### Picking a crystal by minimum direct gap among crystals of three elements

The goal is to find, among 11 crystals of three elements, a crystal whose minimum direct gap is 2.139 eV to within 0.100 eV. The minimum direct gap was computed with mBJ in VASP, candidate by candidate. Before these calculations, the structures had been relaxed with PBEsol, which is another method.

The mean atomic mass is already known for every candidate:

```
candidate         mean atomic mass (u)
KTlO (C2/m)                      86.49
Ca6TiO8 (Fm-3m)                  27.76
Si14GePb (P-42m)                 42.06
MgSiO3 (C2/m)                    20.08
Mg2Zn3S5 (R3m)                   40.51
Ge2SnN4 (R3m)                    45.71
In2AsP (P3m1)                    83.88
MgZn2O3 (C2/m)                   33.84
SiGe3O8 (P2/m)                   31.16
GaAlSb2 (R3m)                    85.06
K3LiGe4 (Pnma)                   51.84
```

Among crystals of three elements, the earlier data show mean atomic mass and minimum direct gap mostly moving in opposite directions: a higher mean atomic mass usually means a smaller minimum direct gap. The choice of candidates follows that. MgSiO3 comes first, at 6.442 eV. That's above the target. Next is GaAlSb2, whose mean atomic mass is higher at 85.06 u, and it gives 1.159 eV. That's too low, so next is a crystal with a lower mean atomic mass: K3LiGe4, at 51.84 u. It gives 1.849 eV. A straight-line fit to the last two points suggests a mean atomic mass of about 37.88 u. That makes Mg2Zn3S5 (40.51 u) the best remaining pick, and it comes out at 3.960 eV. From the last two results, a linear estimate gives a mean atomic mass of about 50.28 u. Of the remaining crystals, Ge2SnN4 is nearest with 45.71 u. Its result is 2.123 eV. It's within the tolerance, so this is the one. Total: five runs.